### Adjustment of pressure to reach a specified change in volume per atom for NaYAsBr (R3m)

This search addresses the pressure at which NaYAsBr (R3m) attains a change in volume per atom of −11.95 % (tolerance 0.50 %), using the unnamed code at the LDA level. Only the settings 2, 4, 6 and 8 GPa were accessible to the calculations.

The search is started at 2 GPa, where −5.24 % is obtained. The value from the first run at an extreme setting was found to be too high, which left settings on one side only. 4 GPa was taken next and gave −9.14 %. A straight line through the last two runs reaches the target at about 5.4 GPa. The nearest available setting, 6 GPa, gives −12.28 %. The result falls within the tolerance, and the search was terminated at this point.